At what pressure does the volume per atom of CdS (wurtzite) reach 23.440 Å³, to within 0.100 Å³? We answer this with calculations using PBEsol in VASP. Only the settings 0, 2, 4 and 6 GPa are open to calculation, so the search proceeds over this list alone.

We begin at 0 GPa and obtain 24.818 Å³.

So far the value is too high. Since pressure lowers the volume per atom, the next setting should lie on the side that corrects this, and we therefore try 4 GPa, which gives 23.443 Å³.

The result lies within the tolerance, and the search for 23.440 Å³ is complete after two runs.